We sought the thickness of a film with (110) faces at which the ionisation energy of ThSiO4 (I4_1/amd) reaches 7.21 eV, within 0.01 eV, using r2SCAN+SOC calculations in the unnamed code. The geometries were taken from earlier relaxations performed with r2SCAN. Runs can be carried out only at 5, 7.6, 10.1 and 12.6 Å, with no intermediate settings.

At 12.6 Å, the initial run returns 7.26 eV.

With the first run placed at one end of the range of settings and its result too high, all remaining candidates lie on a single side. Among them, 10.1 Å comes next, and it gives 7.25 eV.

Moving in the same direction to 7.6 Å, since the last step had not gone far enough, we find 7.21 eV.

With this result inside the tolerance, the search stops, having taken three runs in total.